Screening of crystals that contain silicon by elastic constant C44

Which of 9 crystals that contain silicon has an elastic constant C44 of 65 GPa, within 2 GPa? The elastic constant C44 is calculated with optB88-vdW in CP2K 2026.2 for one candidate at a time.

The formation energy of the candidates, as obtained in earlier calculations, is summarised in the following table.

| candidate | structure | formation energy (eV/atom) |
|---|---|---|
| ZrSiTe | P4/nmm | -0.779 |
| SiSn | zinc blende | 0.174 |
| AuSi | NiAs type | 0.205 |
| SiGe | zinc blende | 0.048 |
| HgSiBiN | P3m1 | 0.458 |
| ZrSiS | P4/nmm | -1.356 |
| RuSi | CsCl type | -0.410 |
| SrSiN2 | P4/nmm | -1.074 |
| SiS2 | CdI2 type | -0.679 |

For crystals that contain silicon, earlier results indicate that the formation energy and the elastic constant C44 mostly move in opposite directions: a higher formation energy tends to accompany a smaller value of elastic constant C44. The choice of candidates follows this.

Starting with SiS2, the elastic constant C44 is found to be 12 GPa. This result is too low, so the next candidate has a lower formation energy: ZrSiS, with -1.356 eV/atom. It gives 87 GPa. From a linear estimate, the target corresponds to a formation energy of about -1.157 eV/atom. The search continues with SrSiN2, whose formation energy of -1.074 eV/atom is nearest, and obtains 64 GPa. With this result the search for a crystal matching 65 GPa is complete.